At which biaxial strain in the (001) plane does the volume per atom of CrO (P4_2/mmc) come to 11.604 Å³, within 0.020 Å³? The search answers this with SCAN calculations in VASP. Calculations are available only at -1.6, -0.8, 0, +0.8 and +1.6 %.

At 0 %, the first run gives 11.501 Å³.

A result that is too low calls for a change of setting. The change is chosen because stretching a crystal usually gives it more volume. +0.8 % is taken next. It yields 11.618 Å³. This is within the tolerance. The search ends here.